Adjusting share of Se replaced by Te to set the mean nearest-neighbour distance of Zr2SeN2 (P6_3/mmc)

The aim was a mean nearest-neighbour distance of 2.306 Å for Zr2SeN2 (P6_3/mmc), with a tolerance of 0.002 Å, reached by varying the share of Se replaced by Te. All runs were done in VASP 6.6.1 at the r2SCAN level. Runs were available for 0, 25, 50, 75 and 100 %, and only for these.

The run at 25 % came first and yielded 2.315 Å. Too high so far. The direction could not be told from one run, so a run at 50 % was added, which gave 2.322 Å. Since the last change went in the wrong direction, the search turned to 0 %. The result was 2.306 Å. This lay close enough to 2.306 Å, and the search was ended after three runs.